**How the strain along [001] under uniaxial stress controls the volume per atom of Ta2NbVO10 (Pm)**

For Ta2NbVO10 (Pm), where does the volume per atom hit 13.861 Å³, to within 0.005 Å³, as we vary the strain along [001] under uniaxial stress? We find out with SevenNet-l3i5 in SevenNet. Keep in mind, though, that runs are possible at -1.5, -0.75, 0, +0.75 and +1.5 % and nowhere in between.

The first run is at 0 %, and it comes out at 13.910 Å³. The value so far is too high, and since stretching a crystal usually gives it more volume, the next setting to try is −1.5 %, which gives 13.862 Å³. This lands close enough to 13.861 Å³, so we are done after two runs.